We searched for the share of Mo replaced by W at which CoIrMo6 (Pm-3) had a shear modulus of 100.1 GPa, allowing a deviation of 0.4 GPa. All runs used PET-OMat-S in UPET. We could only run calculations at 33.3, 50, 83.3 and 100 %, so we limited the search to these settings.

We started at 33.3 % and got 99.2 GPa. We had started at one end of the range, and the result there was already too low. Because no setting lay further out on that side, the search could only continue in the other direction. The next run used 50 % and returned 100.3 GPa. This was within the tolerance, so the search stopped here.